Using GLLB-SC in GPAW 26.7.0, we search for the biaxial strain in the (001) plane at which Si2GeN4 (P2_1/m) has a band gap of 5.387 eV, to within 0.020 eV. The crystal structures had been relaxed with PBE before these calculations. Calculations are available only at -0.8, 0, +0.8 and +1.6 %.

A first run at 0 % returns 5.294 eV. The result lies below the target. To establish the direction, a second run at +1.6 % is needed, and it gives 5.041 eV. The linear estimate from the last two runs places the target near -0.59 %. We run at -0.8 %, the closest available setting, and obtain 5.393 eV. The result meets the target of 5.387 eV within the tolerance, ending the search after three runs.